I looked for the pressure at which Cu2HgSiSe4 (I-4) has a lattice parameter a of 5.655 Å, allowing 0.006 Å either way, using PET-OMat-S in UPET. Please keep in mind that the runs are restricted to 0, 1, 2 and 4 GPa.

The first run, at 0 GPa, gave 5.718 Å. It is known that pressure usually shortens the lattice parameters. As the value was too high, the next run used 2 GPa, and the result was 5.655 Å. As this is within the tolerance, no further runs were needed. The search took two runs in total.